## Finding the pressure that gives MgAlInO4 (R3m) the desired minimum direct gap

The search described below seeks the pressure at which MgAlInO4 (R3m) has a minimum direct gap of 3.12 eV, within 0.01 eV, with every run done with RPBE in SIESTA 5.4.2. Each structure entered these calculations after a prior relaxation with PBEsol. Runs are available at 0, 1.5, 3, 4.5 and 6 GPa and at no other settings, which means the setting in question can only be one of these.

The initial run is made at 6 GPa and gives 3.18 eV. With the first run placed at an extreme setting and its result too high, the remaining choices all lay on one side of it. The search therefore continued with 3 GPa, and the result there was 3.07 eV. From a straight line through the last two runs, the target should be reached at about 4.4 GPa. The next run is therefore made at 4.5 GPa, the nearest setting available, and gives 3.12 eV. This lies within the tolerance, so the search ends here after three runs.

The following table gathers these runs, ordered as they were performed.

\begin{tabular}{lr}
\hline
pressure (GPa) & minimum direct gap (eV) \\
\hline
6 & 3.18 \\
3 & 3.07 \\
4.5 & 3.12 \\
\hline
\end{tabular}